**The minimum direct gap of Cd3HgTe4 (P-43m) as a function of pressure**

For Cd3HgTe4 (P-43m), which pressure brings the minimum direct gap to 0.448 eV, give or take 0.020 eV? We find out by running LDA in VASP 6.6.1. Keep in mind that the runs are limited to 0, 2, 4 and 8 GPa.

A first run at 0 GPa comes out at 0.232 eV. We started at the edge of the range and landed too low. From here the search can only go one way, so we try 4 GPa. This gives 0.436 eV. That is within the tolerance, so the search ends here after two runs.